Sought: a crystal among 12 crystals that contain tin with a net spin moment per atom of 0.899 μB, to within 0.040 μB. Calculations use LDA in CP2K, one candidate after another. Each candidate's mean nearest-neighbour distance is known from earlier calculations and appears in the following table.

| candidate | structure | mean nearest-neighbour distance (Å) |
|---|---|---|
| MnNi2Sn | Heusler | 2.55 |
| InCuSnO4 | Imma | 2.04 |
| InCuSn2O6 | Amm2 | 1.98 |
| Ti2Si3Sn2C3 | R3m | 2.07 |
| CuSnO3 | R-3 | 2.02 |
| AlCuSnO4 | Imma | 1.95 |
| VSnS4 | P2/m | 2.38 |
| AlInCu2Sn2O8 | C2/m | 1.98 |
| TiCo2Sn | Heusler | 2.57 |
| Fe2CoSn3 | Cmmm | 2.55 |
| VSnS4 | P-3m1 | 2.44 |
| FeSn | P6/mmm | 2.60 |

Earlier results for crystals that contain tin show that those with a larger mean nearest-neighbour distance mostly have a larger net spin moment per atom, and this guides the choice.

The first calculation, for InCuSn2O6, gives 0.018 μB.

The value falls short, so the next candidate has a larger mean nearest-neighbour distance: FeSn (2.60 Å), giving 0.923 μB.

Its result matches the target of 0.899 μB within the tolerance, and the search stops after two runs.